**Search over biaxial strain in the (001) plane for the wanted Drude plasma energy of ZrN (rock salt)**

We want the biaxial strain in the (001) plane at which the Drude plasma energy of ZrN (rock salt) comes to 8.679 eV, give or take 0.020 eV, and we are finding it with PBEsol in the unnamed code. Only 0, +1.2, +2.4 and +3.6 % are open to us as settings for the runs.

We started at 0 % and got 8.938 eV.

A value that is too high from the very end of the range narrows things down to one side. Our next run therefore used +1.2 %, and it returned 8.759 eV.

That step went the right way but not far enough, so we moved on to +2.4 %. It gives 8.635 eV.

Settings +1.2 % and +2.4 % are neighbours, and the target of 8.679 eV lies between their results, but neither result is within the tolerance. The closest is +2.4 %, with 8.635 eV. A straight line between the two results reaches 8.679 eV at about +2.0 %.

Here are all the runs so far, in the order they were made.

| strain (%) | Drude plasma energy (eV) |
|---|---|
| 0 | 8.938 |
| 1.2 | 8.759 |
| 2.4 | 8.635 |